The question is at which strain along [0001] under uniaxial stress the uniaxial stress of AlBN2 (R3m) reaches −3.35 GPa, within 0.60 GPa. This can be answered with calculations using PBEsol in CP2K. Only the following settings can be run: -1, -0.5, +0.5 and +1 %.

I started at +1 %, which gives 6.14 GPa.

Here it helps to recall that more stretching needs more tensile stress. The value is currently too high, so the next run uses +0.5 % and gives 3.09 GPa.

Drawing a straight line through the last two points puts the target near −0.56 %. I used −0.5 %, the closest available setting, and got −3.14 GPa.

That is within tolerance of the target, so the search stops here.